The search covers 11 crystals of space group P4/mmm. Density is calculated successively with MS2 in VASP 6.6.1 until a value within 0.3 g/cm³ of 7.0 g/cm³ is found. Mean atomic mass of the candidates, known in advance:

| candidate | mean atomic mass (u) |
|---|---|
| Hg2Pt | 198.75 |
| CdGeSe2 | 85.75 |
| Al3Ni2Pt | 65.57 |
| RhRu | 101.99 |
| CdPbSe2 | 119.39 |
| TaAlSn2O6 | 54.13 |
| AgPt | 151.48 |
| Hf2CN | 95.75 |
| CdSnSe2 | 97.27 |
| Ba2NbRuO6 | 56.46 |
| BaSn2PbO6 | 67.79 |

Among crystals of space group P4/mmm, a higher mean atomic mass has mostly gone with a higher density in earlier results, and the search uses this.

AgPt is calculated first. Result: 16.0 g/cm³.

This is too high, so a crystal with a lower mean atomic mass is next: Ba2NbRuO6, with 56.46 u. It gives 7.0 g/cm³.

This crystal is the one that was looked for.